# Selecting from crystals that contain tungsten by density of states near the Fermi level

This example searches 11 crystals that contain tungsten for a density of states near the Fermi level of 0.68 states/eV per atom, within 0.02 states/eV per atom. Using VASP with MS2, we calculate the candidates one by one.

For each candidate we already know the mean atomic mass, as the following table shows.

```
candidate          mean atomic mass (u)
HfNbWC3 (P3m1)                     81.9
NbWSiGe (Pmm2)                     94.4
TiWSi4 (F222)                      57.3
Ir3W (Cu3Au type)                 190.1
WSi (CsCl type)                   106.0
TiNbWC3 (P3m1)                     60.1
ZrNbWC3 (P3m1)                     67.3
CuW (P4/nmm)                      123.7
ZrWSi4 (F222)                      64.6
Ti2W2Si3Ge (Pmm2)                  77.5
Ir3Ru3W2 (P-6m2)                  155.9
```

The choice is guided by earlier results for crystals that contain tungsten. In these, a higher mean atomic mass mostly comes with a higher density of states near the Fermi level.

The search starts with ZrWSi4, which gives 0.24 states/eV per atom. Below the target: a higher mean atomic mass is needed, and CuW, at 123.7 u, gives 0.55 states/eV per atom. A linear estimate from the two most recent results suggests a mean atomic mass of roughly 148.5 u. The closest candidate left is Ir3Ru3W2, at 155.9 u, which yields 0.43 states/eV per atom. The result for Ir3Ru3W2 moved away from the target, against the rule of thumb. So the mean atomic mass is not all that counts. The search continues. As the value falls short of the target, a crystal with a higher mean atomic mass is chosen next. This is Ir3W, at 190.1 u, and the result is 0.67 states/eV per atom. With this result the search ends: this crystal is the one that was looked for.